## Choice of the biaxial strain in the (0001) plane for a prescribed density of ZnS (wurtzite)

Calculations with Stillinger-Weber (LAMMPS 22 Jul 2025) are used to find the biaxial strain in the (0001) plane that brings the density of ZnS (wurtzite) to 4.02 g/cm³, within 0.01 g/cm³. Calculations are available only at the following settings: 0, +1, +2 and +3 %.

Starting at 0 %, the calculation returns 4.10 g/cm³. It is known that stretching a crystal usually lowers its density. As the value so far is too high, the search moves to +1 %, which gives 4.06 g/cm³. Taking the last two results as linear gives about +2.0 % for the target. The nearest available setting is +2 %, with 4.02 g/cm³. This agrees with the target within the tolerance. The search ends after three runs.